### The density of states near the Fermi level across crystals of the CsCl type that contain silver and how to hit a target

Using FLEUR with WC, we calculate the density of states near the Fermi level of 8 crystals of the CsCl type that contain silver one at a time until one comes within 0.03 states/eV per atom of 0.46 states/eV per atom. Before these calculations, all structures were relaxed with PBEsol. Each candidate's mean atomic mass is known in advance, as the following table shows.

```
candidate,mean atomic mass (u)
ZnAg,86.6
LaAg,123.4
AlAg,67.4
AgW,145.9
MgAg,66.1
CdAg,110.1
ScAg,76.4
YAg,98.4
```

Earlier results for crystals of the CsCl type that contain silver show that those with a higher mean atomic mass mostly have a higher density of states near the Fermi level, which helps guide the choice here.

First up is MgAg, which gives 0.29 states/eV per atom. That is too low, so we turn to a crystal with a higher mean atomic mass: ScAg, whose mean atomic mass is 76.4 u. It gives 0.84 states/eV per atom. A straight line through the last two results puts the target at a mean atomic mass of about 69.3 u. Of the remaining candidates, AlAg (67.4 u) comes closest, and it gives 0.45 states/eV per atom. It therefore matches the target of 0.46 states/eV per atom, and the search is complete.